Looking for the pressure that puts the volume per atom of LiNbO3 (R3c) at 9.74 Å³ to within 0.06 Å³, using PBE calculations in GPAW. The available settings are limited to 0, 4, 8 and 16 GPa, and the answer must be sought among these.

The first run, at 0 GPa, gives 10.90 Å³. 4 GPa is the next setting to try, since the current value is too high and pressure lowers the volume per atom. It comes out at 10.53 Å³. From a straight line through the two latest results, the target should be near 12.5 GPa. At 16 GPa, the closest option, the result is 9.72 Å³. This falls within the tolerance of the target, and the search ends after three runs.